### LaC2 (I4/mmm): the biaxial strain in the (001) plane required for a given density

What biaxial strain in the (001) plane brings the density of LaC2 (I4/mmm) to 5.54 g/cm³, within 0.02 g/cm³? This was settled by calculations with PBEsol, using the unnamed code. The settings at which runs are possible are limited to -1, 0, +1 and +2 %.

A value of 5.27 g/cm³ was obtained from the first run, at +2 %. The run so far gave a value that is too low, and stretching a crystal usually lowers its density. This points towards 0 %, which was run next and gave 5.47 g/cm³. A straight line through the last two runs reaches the target at about -0.7 %. The nearest available setting, -1 %, was run next and gave 5.58 g/cm³. The search ended without a suitable setting. The results for -1 % and 0 %, which are neighbours among the available settings, enclose the target of 5.54 g/cm³, yet both lie outside the tolerance. -1 % comes closest, at 5.58 g/cm³, and linear interpolation between the two gives about -0.6 % for the target.